# Finding a crystal with a target minimum direct gap among crystals of three elements

Out of 15 crystals of three elements, which one has a minimum direct gap of 3.69 eV, to within 0.20 eV? I calculated the candidates one by one with HSE06 in VASP. The atomic positions and cell shapes were taken from a prior LDA relaxation. For each candidate, the known mean atomic mass is given in the following table.

```
candidate             mean atomic mass (u)
B2SbAs (R3m)                            55
SnSiO4 (Cmmm)                           35
Si4GeSn5 (Imm2)                         78
Si3SnO8 (Cmmm)                          28
SiGeO4 (Cmmm)                           27
Mg4Se3S (R3m)                           46
Ga3As2P (I-4m2)                         65
Cd5Hg3Te8 (Pm)                         137
Si5GeN8 (Pm)                            23
CdZnS2 (P-4m2)                          60
LiZnP (half-Heusler)                    34
CsBr2F (P4/mmm)                         78
Si2GeO6 (C222)                          25
Mg5SeS4 (I4/mmm)                        33
Y3C2Br (P-3m1)                          62
```

Among crystals of three elements, the earlier results show a trend: a higher mean atomic mass mostly comes with a smaller minimum direct gap. This tells us where to look.

Starting with Si3SnO8, the calculated minimum direct gap is 5.73 eV. Too high, so the next choice is Y3C2Br, whose mean atomic mass is higher at 62 u. The result is 0.81 eV. Fitting a straight line to the last two results suggests a mean atomic mass of about 42 u. Among the remaining candidates, Mg4Se3S (46 u) is nearest, and it gives 3.81 eV. With this result the crystal counts as a match for 3.69 eV, and no further candidates need to be checked.